PBEsol calculations in VASP 6.6.1 are used to find the share of Zn replaced by Mg that gives LiZnAs (half-Heusler) a volume per atom of 18.181 Å³. A result within 0.100 Å³ counts as a match. Calculations can be run at 0, 25, 50, 75 and 100 % and at no other settings.

The search starts at 100 %. The result there is 19.417 Å³.

The first run sat at the edge of the available settings. It came out too high. Settings on only one side are left to try. The run with 50 % gives 18.203 Å³.

The search ends here, after two runs. The result is within the tolerance.